Which of 11 crystals that contain antimony has a transverse speed of sound of 3.4 km/s, within 0.1 km/s? The transverse speed of sound is calculated with PET-MAD-S 1.6 in UPET 0.3.1, one candidate at a time. The table below lists each candidate with its mean atomic mass, which is known in advance.

| candidate | structure | mean atomic mass (u) |
|---|---|---|
| Ga2In2SbAsP2 | P3m1 | 78 |
| AlGa2Sb2As | Imm2 | 81 |
| Al5In2Sb3AsP3 | Cm | 64 |
| K2TaSbO6 | P4/mmm | 48 |
| GaIn4Sb5 | Cm | 114 |
| CuAg3Sb4S8 | Pm | 71 |
| Zr2GaSb3 | P-4m2 | 103 |
| VGaSb4S10 | Cm | 58 |
| Ti4AlSbC2 | P-6m2 | 46 |
| Al5Sb2As3 | Cm | 60 |
| Ba2InSbO6 | P4/mmm | 61 |

Earlier data on crystals that contain antimony show a tendency that helps here. Those with a higher mean atomic mass mostly have a lower transverse speed of sound, and the next candidate is chosen accordingly.

First calculated is AlGa2Sb2As, and the result is 2.6 km/s. The value is too low. A lower mean atomic mass should help, so Ba2InSbO6 (61 u) is next. Its result is 3.4 km/s. With this result the search is complete, and this is the crystal that was looked for.